# Finding a target mean nearest-neighbour distance among crystals that contain zirconium

The question is which of 10 crystals that contain zirconium has a mean nearest-neighbour distance of 2.32 Å, within 0.02 Å. We calculate the mean nearest-neighbour distance one candidate at a time with PBEsol in the unnamed code.

The table gives the mean atomic mass of each candidate, which is known in advance.

```
candidate   structure  mean atomic mass (u)
ZrTiMoC        P6_3mc                 61.76
ZrAs        NiAs type                 83.07
La2ZrFeS6       Fm-3m                 61.72
ZrVO4              Pc                 34.36
ZrHf2C3        I4/mmm                 80.71
ZrMoN2           P312                 53.80
BaSrZrHfO6     P4/nmm                 59.07
ZrV2C            Cmcm                 51.28
CaZrAl2O6      P4/mmm                 28.13
ZrTi5O6         P-62m                 35.55
```

The choice is guided by earlier results for crystals that contain zirconium, where a higher mean atomic mass usually came with a larger mean nearest-neighbour distance. Starting with ZrVO4, we get a mean nearest-neighbour distance of 1.90 Å. Since the value is too low, we try ZrTiMoC, which has a higher mean atomic mass of 61.76 u. Result: 2.32 Å. That matches the target of 2.32 Å, and the search ends with this crystal.